To find a crystal with a mean nearest-neighbour distance of 2.301 Å, within 0.040 Å, candidates from a set of 10 crystals that contain lead are calculated one by one. The calculations use MACE-MPA-0 in MACE 0.3.16. The search uses the mean atomic mass of each candidate, already known and given in this table.

```
candidate,structure,mean atomic mass (u)
CsPbBr2Cl,P4/mmm,107.1
PbTiO3,Imma,60.6
ZnPb2N2,I4/mmm,101.6
BaSrPb2O6,Imm2,73.5
ZrHfPb3O7,I4mm,83.6
Ba2ZrPbO6,Fm-3m,66.9
BaGe2PbO6,P4/mmm,58.6
BaCa2PbSe,P4/mmm,100.7
PbSnS2,Pmc2_1,97.5
HgPb,R-3m,203.9
```

Earlier results for crystals that contain lead show that those with a higher mean atomic mass mostly have a larger mean nearest-neighbour distance. This guides the choice of candidates.

1. The first candidate is PbSnS2, and its mean nearest-neighbour distance comes out as 2.671 Å.
2. To bring the result down, the search picks a crystal with a lower mean atomic mass: Ba2ZrPbO6 (66.9 u). It gives 2.303 Å.

This crystal meets the target of 2.301 Å, which ends the search.